## Finding the strain along [001] under uniaxial stress at which SiGe2Sn (P-4m2) has a desired density

To establish the strain along [001] under uniaxial stress at which the density of SiGe2Sn (P-4m2) equaled 4.867 g/cm³ to within 0.004 g/cm³, a series of r2SCAN calculations was run in VASP 6.6.1. Only the settings 0, +1.2, +2.4 and +3.6 % were available for the calculations.

The first run, at 0 %, gave 4.894 g/cm³.

Because stretching a crystal usually lowers its density and the last result was too high, the search proceeded to +1.2 %. This run gave 4.869 g/cm³.

With this value within the tolerance, the search ended.